Among 9 crystals that contain molybdenum, one is sought whose density of states near the Fermi level equals 0.52 states/eV per atom to within 0.01 states/eV per atom. Candidates are calculated in turn with PBEsol, using Quantum ESPRESSO.

Listed below is the mean nearest-neighbour distance of each candidate, as found in earlier calculations.

```
candidate  structure  mean nearest-neighbour distance (Å)
VAlMo           I4mm                                2.611
HfTaW2Mo2       Imm2                                2.776
Co2MoB4         Immm                                1.922
VMoN2          P-3m1                                2.078
MoSiC2           R3m                                1.923
TaMoCN           R3m                                2.125
TiTaAlMo        P4mm                                2.728
La2CdMoO6        R-3                                2.104
MoO2          rutile                                1.991
```

For crystals that contain molybdenum, previous results indicate that the density of states near the Fermi level is mostly higher where the mean nearest-neighbour distance is larger. The choice of the next candidate is based on this trend.

1. The first calculation concerns TiTaAlMo, and the result is 0.50 states/eV per atom.
2. Since the value is too low, HfTaW2Mo2 is calculated next, its mean nearest-neighbour distance (2.776 Å) being larger. The result is 0.52 states/eV per atom.

Its value lies within the tolerance, and this crystal is accordingly the one that was sought. The search required two runs.